To find which of 16 crystals that contain strontium reaches a formation energy of −0.84 eV/atom within 0.10 eV/atom, candidates are calculated in turn with PBEsol in VASP. For each candidate, the volume per atom has been computed before. The following table lists these values.

```
candidate                  volume per atom (Å³)
SrRu2PbO6 (I-42m)                        11.999
SrMgSi (P4/nmm)                          25.186
Sr2HfPbO6 (P4/m)                         14.057
SrPbO3 (cubic perovskite)                15.169
BaSr2Nb2O8 (R3m)                         16.053
Sr3Zr3In2N2 (P-4m2)                      21.886
Sr3Ga (Fm-3m)                            36.015
SrTiBi2O6 (R32)                          16.118
Sr2ScReO6 (Fm-3m)                        12.781
SrCaScIrO6 (F-43m)                       12.460
BaSrMnWO6 (F-43m)                        13.143
SrEuAgAuAs2 (P3m1)                       23.274
Sr2TaAlO6 (C2/m)                         11.764
SrO (rock salt)                          16.914
BaSr3Sn4O12 (Im-3m)                      13.597
SrCaZr2O6 (Fm-3m)                        13.962
```

Among crystals that contain strontium, a larger volume per atom has mostly gone together with a higher formation energy in earlier results, and the search uses this as a guide.

The first candidate is BaSr3Sn4O12, and its formation energy comes out as −2.31 eV/atom.

Since the last result is too low, SrEuAgAuAs2 is chosen next for its larger volume per atom of 23.274 Å³. The calculation gives −0.88 eV/atom.

The result falls within the tolerance, so this crystal is the one sought, found after two runs.